### Finding the biaxial strain in the (001) plane that gives MgO (rock salt) the wanted Young's modulus

In this exercise, the biaxial strain in the (001) plane is varied until the Young's modulus of MgO (rock salt) lies within 1 GPa of 303 GPa. The Young's modulus is calculated with PBEsol in Quantum ESPRESSO 7.5. For this exercise, the available settings are limited to -1.5, -1, -0.5 and 0 %.

A first calculation at 0 % yields 296 GPa. Since the starting setting was an extreme one and its result came out too low, the search can only move in one direction. Trying −0.5 % gives 303 GPa. Since this is within the tolerance, no further runs are needed. In total the search took two runs.